The question was what pressure brings the lattice parameter b of SrBi (Cmcm) to 12.4218 Å, give or take 0.0300 Å. I searched for the answer with PET-OMAD-S in UPET 0.3.1. I can't choose the setting freely. The runs can be done at 0, 1.5, 3 and 6 GPa and at no other values.

The first calculation was at 6 GPa. It came out at 11.8009 Å. The last result was too low, and since pressure usually shortens the lattice parameters, 3 GPa was the sensible next setting. That run gave 12.0796 Å. From a linear estimate based on the last two results, the target should lie near -0.7 GPa. I ran the closest available setting, 0 GPa, and got 12.4417 Å. That falls within the tolerance, so I did not need further runs. It took three runs in all.